### Matching a wanted in-plane Young's modulus within single layers

We search 13 single layers for an in-plane Young's modulus of 118 N/m, within 4 N/m, running PET-OMAD-S+D3(BJ) in UPET on a single candidate at each step.

For each candidate, earlier calculations supply the mean nearest-neighbour distance, shown in the table that follows.

| candidate | mean nearest-neighbour distance (Å) |
|---|---|
| SnS2 | 2.5597 |
| InTe | 2.7821 |
| ZnSnBr6 | 2.5911 |
| ZnSiBr6 | 2.4245 |
| AlBP2 | 1.9607 |
| W3TeSe5 | 2.5365 |
| InSe | 2.6269 |
| SnO2 | 2.0990 |
| AlP | 2.2612 |
| PtS2 | 2.3669 |
| ZnGeBr6 | 2.4962 |
| PtSe2 | 2.4880 |
| Ga6Te3SeS2 | 2.4562 |

Among single layers, a larger mean nearest-neighbour distance mostly goes with a lower in-plane Young's modulus, according to earlier results. The search uses this to choose among the candidates. First, we calculate InSe and obtain 47 N/m. Too low, so we turn to SnO2, whose mean nearest-neighbour distance of 2.0990 Å is smaller. It gives 121 N/m. This result meets the target: SnO2 gives 121 N/m, found after two runs.